Which of the crystals that contain zirconium has the wanted refractive index

Question: which of the 15 crystals that contain zirconium reaches a refractive index of 1.961, within 0.020? It is answered by calculating one candidate at a time with r2SCAN in the unnamed code.

The band gap of each candidate is known from earlier calculations:

| candidate | band gap (eV) |
|---|---|
| ZrSn2Pb3O9 (Pmm2) | 2.47 |
| Ba2ZrTiO6 (Fm-3m) | 2.81 |
| ZrGeO4 (I4_1/a) | 4.60 |
| ZrTi3N4O2 (Amm2) | 1.06 |
| ZrSiO4 (I4_1/amd) | 5.24 |
| ZrHfO4 (P4/mmm) | 3.85 |
| NaZr2BiO6 (R3) | 3.71 |
| ZrSe2 (I-42d) | 1.90 |
| Cs2ZrBr6 (Fm-3m) | 3.17 |
| Zr2As3PS12 (Pm) | 1.42 |
| ZrTiO4 (I4_1md) | 2.75 |
| PbZrO3 (P4mm) | 2.60 |
| Sr2ZrTiO6 (Fm-3m) | 2.91 |
| ZrHfSi2O8 (Cm) | 4.69 |
| ZrTiO4 (I-4m2) | 2.62 |

To choose the next candidate, use the trend seen earlier for crystals that contain zirconium: those with a larger band gap mostly have a lower refractive index. The first candidate is ZrHfO4, with a refractive index of 2.262. Above the target: a larger band gap is needed, and ZrSiO4, at 5.24 eV, gives 1.969. The search therefore ends here, after two runs, with the crystal that reaches 1.961.